Among 8 crystals that contain beryllium, one with a minimum optical phonon frequency of 74 cm⁻¹, within 2 cm⁻¹, is sought. Candidates are calculated one at a time with PET-MAD-S 1.6+D3(BJ) in UPET.

The table lists the bulk modulus for each candidate, taken from earlier calculations.

| candidate | structure | bulk modulus (GPa) |
|---|---|---|
| Be2HgTe2Se | Imm2 | 56 |
| Zn2BeHg3Se6 | Cm | 56 |
| BeCu2SiSeS3 | Cm | 89 |
| Zn2BeHg2Te5 | R3m | 47 |
| Be3CdSeS3 | P3m1 | 79 |
| Zn3BeS4 | P3m1 | 82 |
| Be3HgSe2S2 | Pmm2 | 78 |
| Zn3Be2SeS4 | R3m | 80 |

The choice rests on earlier results for crystals that contain beryllium, in which a higher bulk modulus mostly comes with a higher minimum optical phonon frequency. The first candidate is Zn3Be2SeS4, and its minimum optical phonon frequency comes out as 50 cm⁻¹. The value falls short, so the next candidate has a higher bulk modulus: BeCu2SiSeS3 (89 GPa), giving 94 cm⁻¹. By a straight line through the last two results, the target lies at a bulk modulus of roughly 85 GPa. Next is Zn3BeS4 (82 GPa), with a result of 60 cm⁻¹. No untried candidate has a bulk modulus between 82 GPa and 89 GPa, which is where the results so far and the search rule put the wanted crystal. The search therefore stops. Its closest result was 60 cm⁻¹, for Zn3BeS4.